We search 13 crystals that contain mercury for a band gap of 0.313 eV, within 0.070 eV, calculating one candidate at a time with HSE06 in VASP. We don't relax the structures in these runs. That step uses PBEsol, a different method, and happens first. We start with what we have, the mean atomic mass of every candidate:

```
candidate	structure	mean atomic mass (u)
MgHgS2	P3m1	72
Hg4SnTeS4	R3m	118
Cd3Hg3Te3Se2S	Cm	126
Zn3Hg2SeS4	Imm2	80
Cd4Hg4Te3Se4S	R3m	124
Cu2HgSnSe4	I-4	95
Mg2Cd3Hg3O8	Pm	70
HgTe	P6_3/mmc	164
TiHgB2O6	R-3	37
Zn2CdHgS4	P3m1	72
AlInHgTe4	I-4	122
ZnCd2HgS4	Amm2	77
Zn5HgTe4Se2	P3m1	100
```

For crystals that contain mercury, earlier results tell us something useful: when the mean atomic mass is higher, the band gap is mostly smaller. So we let the mean atomic mass steer the search. Our first calculation, for AlInHgTe4, gives a band gap of 1.737 eV. Too high. We move to a higher mean atomic mass and take HgTe, whose mean atomic mass is 164 u. It gives 0.000 eV. Too low. We move to a lower mean atomic mass and take Cd3Hg3Te3Se2S, whose mean atomic mass is 126 u. It gives 0.157 eV. That is too low, so we pick a crystal with a lower mean atomic mass: Cd4Hg4Te3Se4S, at 124 u, which gives 0.278 eV. This crystal meets 0.313 eV, and we need to look no further.